# Ni3Pd2RuSi3 (Amm2): density of states near the Fermi level controlled by biaxial strain in the (001) plane

The aim was to find the biaxial strain in the (001) plane for which the density of states near the Fermi level of Ni3Pd2RuSi3 (Amm2) equals 0.57 states/eV per atom within 0.01 states/eV per atom. All runs used revPBE in SIESTA. Calculations are available only at the following settings: -1.5, 0, +1.5 and +3 %.

At 0 %, the calculation gives 0.51 states/eV per atom. The result is too low. Because one run does not reveal the trend, a further calculation at +3 % was carried out, giving 0.57 states/eV per atom. This agrees with the target of 0.57 states/eV per atom within the tolerance, and the search ends after two runs.